The aim is a volume per atom of 22.71 Å³ for ZnSnP2 (I-42d), with a tolerance of 0.03 Å³. The required biaxial strain in the (001) plane is located by a series of PBEsol calculations in GPAW. The settings considered here are restricted to -1, 0, +1 and +2 %.

Starting at 0 %, the calculation gives 22.27 Å³. It is known that stretching a crystal usually gives it more volume. With the current value too low, the calculation was therefore repeated at +1 %, which yielded 22.49 Å³.

A linear estimate from the last two runs places the target near +2.0 %. The closest setting available is +2 %, and it yields 22.71 Å³. The target is thus reached within the tolerance, and the search was completed after three runs.